Screening point defects in crystals that contain magnesium for a given defect formation energy

Which of 11 point defects in crystals that contain magnesium has a defect formation energy of 1.0 eV, within 0.2 eV? We answer this by calculating the defect formation energy of one candidate after another with r2SCAN in VASP.

The following table lists the outward shift of the neighbours of the candidates, taken from earlier calculations.

| candidate | crystal structure | defect | mean outward shift of neighbours (Å) |
|---|---|---|---|
| Li3MgAl4 | P-4m2 | Mg-on-Al antisite (next to 4 Al and 8 Li), cell of 32 atoms | 0.022 |
| MgCdS2 | R-3m | Mg vacancy, cell of 27 atoms | 0.143 |
| MgCu4Sn | F-43m | Cu vacancy, cell of 23 atoms | -0.034 |
| MgZn2 | cubic Laves | Zn-on-Mg antisite, cell of 24 atoms | -0.011 |
| MgCr2O4 | spinel | Mg-on-Cr antisite, cell of 28 atoms | 0.066 |
| Mg4CdSe5 | R3m | Mg vacancy (site 3 of 4), cell of 29 atoms | 0.031 |
| Mg2Al3GaO8 | Cm | Ga-on-Al antisite (site 2 of 3), cell of 28 atoms | 0.056 |
| MgZn3O4 | Amm2 | Zn vacancy (site 2 of 2), cell of 31 atoms | 0.211 |
| MgZn3Se2S2 | P3m1 | Zn-on-Mg antisite, cell of 32 atoms | -0.069 |
| Mg2Hf3O8 | P6_3mc | Mg vacancy (4-fold site), cell of 25 atoms | 0.216 |
| Mg3Zn5S8 | Pm | Zn vacancy (site 5 of 5), cell of 31 atoms | 0.097 |

Earlier results for point defects in crystals that contain magnesium link a larger outward shift of the neighbours to a higher defect formation energy in most cases, and the candidates are chosen accordingly.

We start with the Mg vacancy in MgCdS2, which gives 5.5 eV. To lower the result, we select the Zn-on-Mg antisite in MgZn2, with a smaller outward shift of the neighbours of -0.011 Å. Its value is 1.0 eV. The search is thus complete after two runs, with this crystal as the result.